You wanted to know what biaxial strain in the (001) plane brings the density of Ga2In4As5P (C2) to 5.12 g/cm³, give or take 0.01 g/cm³. I ran PBE calculations in CP2K 2026.2 to find out. The calculations can only be run at -0.75, 0, +0.75 and +1.5 %.

At 0 %, the starting point, the result was 5.08 g/cm³.

So far the value had come out too low. As stretching a crystal usually lowers its density, the sensible next step was −0.75 %, and that run gave 5.12 g/cm³. That falls within the tolerance, so no further runs were needed.